Calculations with MACE-MPA-0 in MACE are used to find the biaxial strain in the (111) plane at which W (bcc) has a strain normal to the plane of 2.2 %, to within 0.2 %. Calculations are available for -2, -1, +1 and +2 % only.

The first calculation, at +2 %, results in -1.7 %. So far the value is too low. +1 % is tried next, since a crystal that is stretched in a plane usually gets thinner across it. It gives -0.9 %. A straight line through the last two runs reaches the target at about -2.9 %. The nearest available setting, -2 %, gives 2.1 %. This result lies within the tolerance, so no further runs are made.